This entry records a search for the strain along [0001] under uniaxial stress at which Ge3N4 (P6_3/m) attains a volume per atom of 12.636 Å³ to within 0.010 Å³, using PBE in the unnamed plane-wave code. Calculations for this entry are available only at -1.6, -0.8, 0, +0.8 and +1.6 %.

The search begins at 0 %, where the result is 12.731 Å³. The value so far is too high, and since stretching a crystal usually gives it more volume, the next setting to try is −1.6 %, which gives 12.607 Å³. Since the target falls between the values found at −1.6 % and at 0 %, −0.8 % is tried next. It gives 12.669 Å³. No available setting reaches the target of 12.636 Å³ within the tolerance. It falls between the results of the neighbours −1.6 % and −0.8 %, of which −1.6 %, with 12.607 Å³, is the closer. Joining the two results with a straight line puts the target at approximately −1.23 %.